For BiBrO (P4/nmm), the aim is to find the share of Bi replaced by Sb at which the lattice parameter c becomes 8.02 Å, within 0.02 Å. This was done with SevenNet-l3i5+D3(BJ), using SevenNet 0.13.0. I should say that runs are possible at 0, 25, 50, 75 and 100 % and at nothing in between.

The first run was at 50 %, with a result of 8.25 Å. That is too high, and from one run alone it isn't clear which way to go, so the second run was at 75 %. It gave 8.29 Å.

That step went the wrong way, so the next run was at 0 %, on the other side. It gave 8.01 Å. This result is close enough to 8.02 Å, so no further runs are needed. The search took three runs in total. Between the runs, an interpolation puts exactly 8.02 Å at about 2.1 %.

The table below lists every run from the steps above, in the order they were done.

```
share replaced (%)  c (Å)
50                   8.25
75                   8.29
0                    8.01
```